Finding the right pressure for a chosen band gap in LuPO4 (I4_1/amd)

The aim is to find the pressure that gives LuPO4 (I4_1/amd) a band gap of 6.626 eV, within 0.040 eV. This is worked out with a series of calculations using PBE+D3 in CP2K. Runs are possible at 0, 5, 10 and 15 GPa, and at no other settings.

At 0 GPa, the first calculation comes out at 5.864 eV.

The opening run sat at one end of the range of settings, and its value was too low. With only one direction left to explore, we move to 5 GPa, which produces 6.138 eV.

The linear estimate from the last two runs is about 13.9 GPa. The nearest setting to that is 15 GPa, and the run there gives 6.601 eV.

That is within the tolerance, so the search ends here after three runs.

The table below lists every run described above, in the order in which they were made.

```
pressure (GPa)  band gap (eV)
0                       5.864
5                       6.138
15                      6.601
```